At which share of S replaced by Se does the density of MgS (rock salt) reach 4.158 g/cm³, within 0.080 g/cm³? We answer this with r2SCAN calculations in VASP. Only the settings 0, 50, 75 and 100 % are available, so the search is limited to these values.

The search opens with a run at 50 %, which gives 3.494 g/cm³.

This falls short of the target. A second run at 0 % shows how the value responds, giving 2.672 g/cm³.

From the last two runs, a linear estimate points to 90 %. Rounding to the nearest available setting, we run at 100 % and obtain 4.206 g/cm³.

The value lies within the tolerance of the target, so no further runs are needed.